**Finding the pressure that gives YScAl2O6 (P-3m1) a chosen density**

The task is to find the pressure that brings the density of YScAl2O6 (P-3m1) to 4.39 g/cm³, within 0.01 g/cm³. Each run is a MACE-MPA-0 calculation in MACE. Runs are available only at 0, 2.5, 5 and 10 GPa.

The starting point is 0 GPa. There the value is 4.17 g/cm³. At this point the value is too low. A known fact helps here: pressure raises the density. It points the search toward 5 GPa. The value for 5 GPa is 4.28 g/cm³.

By a linear estimate, the target lies at about 10.0 GPa. The nearest setting available is 10 GPa, which yields 4.39 g/cm³. This meets the target within the tolerance. The search took three runs.